Which of 9 sheets that contain sulfur has a minimum direct gap of 1.800 eV, within 0.060 eV? Calculations with r2SCAN+rVV10 in the unnamed plane-wave code are run for one candidate at a time.

For each candidate, earlier calculations provide the mean nearest-neighbour distance. They are summarised below.

| candidate | form | mean nearest-neighbour distance (Å) |
|---|---|---|
| ScGe2SbS5 | single layer | 2.63 |
| In2SeS | single layer | 2.55 |
| GaIn5S6 | single layer | 2.47 |
| Bi4Sb2Te8S | single layer | 3.02 |
| WS2 | 4 layers | 2.41 |
| Sn3Se3S | 2 layers | 2.65 |
| SnS2 | 4 layers | 2.57 |
| TiSnS4 | single layer | 2.47 |
| Bi2Sb2Te2SeS3 | single layer | 2.77 |

For sheets that contain sulfur, the minimum direct gap has mostly decreased as the mean nearest-neighbour distance increased in earlier results. The choice of the next candidate follows this pattern.

TiSnS4 is calculated first. The result is 0.996 eV. Too low a value calls for a smaller mean nearest-neighbour distance. The candidate WS2, with 2.41 Å, is calculated next and gives 1.804 eV. It meets the target of 1.800 eV within the tolerance. The search ends after two runs.